Screening the density of crystals that contain titanium

Among 10 crystals that contain titanium, we seek one whose density is 5.0 g/cm³ within 0.1 g/cm³, calculating candidates one by one with LDA in GPAW 26.7.0. The search can draw on the mean atomic mass, which is known for every candidate:

```
candidate          structure  mean atomic mass (u)
BaSrTiSnO6              Pmmm                 48.75
Mg2TiGeO6                 R3                 26.51
Sr2ZrTiO6              Fm-3m                 41.03
TiGeO3                  Amm2                 33.70
SrTiO3      cubic perovskite                 36.70
TiGe               rock salt                 60.25
TiNbSiGe                  Pm                 60.37
TiPtSi                  Pnma                 90.34
TiNbAl6                 C2/m                 37.83
Ti2FeS4                 C2/m                 39.97
```

The choice is guided by earlier results for crystals that contain titanium: in these, a higher mean atomic mass mostly comes with a higher density.

First, TiPtSi is calculated, giving a density of 10.5 g/cm³.

The next candidate, SrTiO3, has a lower mean atomic mass of 36.70 u, chosen because the last result was too high. Its result is 5.3 g/cm³.

Following a straight line through the two latest results, the target lies at a mean atomic mass near 33.61 u, so TiGeO3 (33.70 u), the nearest remaining candidate, is tried and gives 4.8 g/cm³.

After three runs, the search stops short of its aim. The accumulated results and the guiding rule place the mean atomic mass of the wanted crystal between 33.70 u and 36.70 u. None of the remaining candidates lies in that interval, and the nearest value obtained was 4.8 g/cm³, for TiGeO3.